A search of crystals of space group Pm for a specified formation energy

Which of 12 crystals of space group Pm has a formation energy of −0.844 eV/atom, within 0.030 eV/atom? We calculated the formation energy with rev-vdW-DF2 in VASP 6.6.1, one candidate at a time.

The following table gives the mean nearest-neighbour distance of the candidates, taken from earlier calculations.

| candidate | mean nearest-neighbour distance (Å) |
|---|---|
| BiSb3Te4Se2 | 3.0081 |
| W2Mo2Te6SeS | 2.6072 |
| ReMo3Te3S5 | 2.4891 |
| Re3WTe7S | 2.6479 |
| GeSnTeSe | 2.7353 |
| W2Mo2Te7S | 2.6523 |
| Sn8Te2Se5S | 2.7903 |
| Mo4Se5S3 | 2.4624 |
| Mo4Te4SeS3 | 2.5287 |
| Pt4Se7S | 2.4976 |
| Hf2TeSe2S | 2.6379 |
| NbFeS4 | 2.3268 |

Earlier results establish a tendency within crystals of space group Pm: those with a larger mean nearest-neighbour distance mostly have a higher formation energy. The candidates were chosen with this in mind.

For W2Mo2Te6SeS, the first candidate, the calculation yields −0.298 eV/atom. As the result exceeds the target, we turned to a crystal with a smaller mean nearest-neighbour distance, namely NbFeS4 (2.3268 Å), which yields −0.848 eV/atom. The result lies within the tolerance, and this crystal is therefore the one sought.